Calculations with PBEsol (GPAW 26.7.0) are used to find the biaxial strain in the (001) plane that brings the density of Zr3W3C5 (Cm) to 11.078 g/cm³, within 0.030 g/cm³. Calculations are available only at the following settings: -2, -1, 0, +1 and +2 %.

The first setting, 0 %, yields 10.934 g/cm³. The result so far is too low. Given that stretching a crystal usually lowers its density, -1 % is chosen next and yields 11.078 g/cm³. With this result inside the tolerance, the search concludes after two runs.